The task: find the pressure at which Nb (bcc) has a mean nearest-neighbour distance of 2.83 Å, give or take 0.01 Å. Each trial is a PBE calculation run in ABINIT 10.8.3. For this exercise, a calculation can be done at 0, 4, 8 and 16 GPa, but not in between or beyond these values.

As a starting point we take 0 GPa, which gives 2.87 Å. The value so far is too high. Since pressure usually brings the atoms closer together, the next setting should be 4 GPa. It gives 2.85 Å. A straight line through the last two runs reaches the target at about 8.0 GPa. The nearest available setting is 8 GPa, and it gives 2.83 Å. That meets the target: at 8 GPa, the value is 2.83 Å, which is close enough to 2.83 Å. The search took three runs.